# Finding the strain along [001] under uniaxial stress at which IrO2 (rutile) has a given basal-plane Drude plasma energy

Find the strain along [001] under uniaxial stress for which the basal-plane Drude plasma energy of IrO2 (rutile) equals 4.160 eV, within 0.010 eV. The calculations use PBEsol and run in VASP 6.6.1. The runs can be done at -3, -1.5, 0, +1.5 and +3 %. No other settings are possible.

Start with 0 %. The calculation returns 4.208 eV.

Too high. With one point we cannot tell which way to move. So we try −3 %. The result is 4.307 eV.

By a linear estimate, the target is reached at about +1.5 %. We take +1.5 %, the nearest setting. The run gives 4.156 eV.

This value is close enough to the target of 4.160 eV. The search stops here.